We determine the pressure at which the maximum zone-centre phonon frequency without LO shift of Al2SbP (R3m) reaches 424.9 cm⁻¹ within 3.0 cm⁻¹, using r2SCAN calculations in VASP 6.6.1. We considered exclusively the values 0, 2, 4, 6 and 8 GPa.

We start at 0 GPa and obtain 419.2 cm⁻¹. An initial calculation at the limit of the range gave a value below the target. Only settings in one direction are therefore left, and 2 GPa follows with 433.4 cm⁻¹. No setting meets the tolerance. The target of 424.9 cm⁻¹ lies between the results for the neighbouring settings 0 GPa and 2 GPa, yet neither is close enough. The closest is 0 GPa, with 419.2 cm⁻¹. A straight line between the two results reaches the target at about 0.8 GPa.